We want to find the biaxial strain in the (0001) plane at which MgSiO3 (R-3) has a band gap of 6.38 eV, with a tolerance of 0.03 eV. To do this, we run PBEsol calculations in SIESTA at several settings. The calculations can only be run at the following settings: -3, -2, -1 and 0 %.

Our first calculation is at 0 %. The result is 5.81 eV. We started at the edge of the range of settings. That result was too low, which left only the settings on one side as candidates. Of these, −1 % came next, with a result of 6.03 eV. The last two runs define a straight line, and it meets the target at about −2.6 %. Since −3 % is the nearest setting we can use, we run there and find 6.37 eV. This meets the target within the tolerance, and the search stops here. All together, three runs were made.